Matching a set formation energy among crystals that contain copper

Among 11 crystals that contain copper, the search looks for a formation energy of -0.74 eV/atom, within 0.03 eV/atom. Each candidate is calculated in turn with r2SCAN in GPAW 26.7.0.

The table lists the mean nearest-neighbour distance of every candidate, taken from earlier calculations.

| candidate | structure | mean nearest-neighbour distance (Å) |
|---|---|---|
| NaCuAs | P6_3/mmc | 2.6066 |
| Mg2Cu2SnSb | P-4m2 | 2.6740 |
| In3CuAg2Sn2 | Pm | 2.7896 |
| CuSe | P6_3/mmc | 2.3712 |
| CuBiO2 | Pma2 | 1.9692 |
| NbCu | R-3m | 2.7391 |
| Al2Cu | I4/mmm | 2.6176 |
| Ti2TaNbCu4 | P4/mmm | 2.6606 |
| AlCu2Ag | F-43m | 2.6128 |
| Ni2CuSi | Heusler | 2.4121 |
| CuBiO2 | P2_1/m | 1.9146 |

Among crystals that contain copper, a larger mean nearest-neighbour distance has mostly gone with a higher formation energy in earlier results, and the choice follows this.

Calculated first, Al2Cu has a formation energy of -0.09 eV/atom. The result exceeds the target, so the search moves to a smaller mean nearest-neighbour distance: CuBiO2 (Pma2) (1.9692 Å) yields -0.72 eV/atom. The result for CuBiO2 (Pma2), -0.72 eV/atom, is within tolerance. In all, two runs.